Among 11 crystals of space group P-6m2, a crystal with a band gap of 1.77 eV, within 0.07 eV, was sought. Candidates were calculated one after another with LDA in FLEUR. The geometries used here came from an earlier relaxation with r2SCAN+rVV10. The candidates and their known values of mean atomic mass were as follows.

```
candidate	mean atomic mass (u)
NbMoTe4	116.5
SiC	20.0
MoTe2	117.0
ScPbPI2	107.4
MoSnTe4	120.8
PtMoTe4	133.6
ZnSiN2	30.4
BN	12.4
SnPbSeS	109.2
ZnGeN2	41.5
Ga2SeS	62.6
```

Earlier results for crystals of space group P-6m2 had shown that those with a higher mean atomic mass mostly had a smaller band gap. This guided the choice of candidates.

SnPbSeS was calculated first and gave 0.32 eV.

This was too low, so a crystal with a lower mean atomic mass came next: Ga2SeS, with 62.6 u. It gave 0.97 eV.

A result that low called for a lower mean atomic mass. The next candidate, ZnGeN2, with a mean atomic mass of 41.5 u, gave 0.00 eV.

The result for ZnGeN2 moved away from the target, against the rule of thumb, so the mean atomic mass was not all that counted. The search went on. A result that low called for a lower mean atomic mass. The next candidate, SiC, with a mean atomic mass of 20.0 u, gave 1.77 eV.

With this result, the crystal that had been sought was found after four runs.